We search 9 point defects in crystals that contain nitrogen for a change in volume per atom of 1.72 %, allowing 0.20 %. The change in volume per atom of each candidate is computed separately with PET-MAD-S 1.6 in UPET.

Known values of the distance to the site's neighbours, from earlier calculations, are as follows:

| candidate | crystal structure | defect | mean distance to neighbours (Å) |
|---|---|---|---|
| Zr3Hf2NbN6 | P3m1 | 16.7% Ta | 2.2317 |
| Y2Sc3N5 | C2/m | Ti-doped, cell of 30 atoms | 2.2139 |
| VMo3N4 | P-3m1 | 6.25% F, −1% biaxial strain in the (0001) plane | 2.3083 |
| WN | WC type | Ag-doped, cell of 36 atoms | 2.3749 |
| Ta2AlMoN2 | P4mm | F-doped, cell of 24 atoms | 2.3427 |
| TaNb2CN2 | P3m1 | F-doped, cell of 24 atoms | 2.3249 |
| VWN2 | Pmm2 | 25% Sn | 2.2904 |
| Sc2GaInN4 | P3m1 | Se-doped, cell of 32 atoms | 2.5362 |
| AlBN2 | P3m1 | Si-doped, −1% biaxial strain in the (0001) plane, cell of 36 atoms | 1.7686 |

Among point defects in crystals that contain nitrogen, a larger distance to the site's neighbours has mostly gone with a larger change in volume per atom in earlier results, and the search uses this as a guide.

Starting with Se-doped Sc2GaInN4, we obtain 4.20 %.

The result exceeds the target. We move to a smaller distance to the site's neighbours and take Zr3Hf2NbN6 with 16.7% Ta (2.2317 Å), which yields −1.04 %.

From the last two results, a linear estimate points to a distance to the site's neighbours of roughly 2.3921 Å. Among those left, Ag-doped WN is closest with 2.3749 Å. It returns 1.59 %.

The result is close enough to 1.72 %, and this crystal completes the search.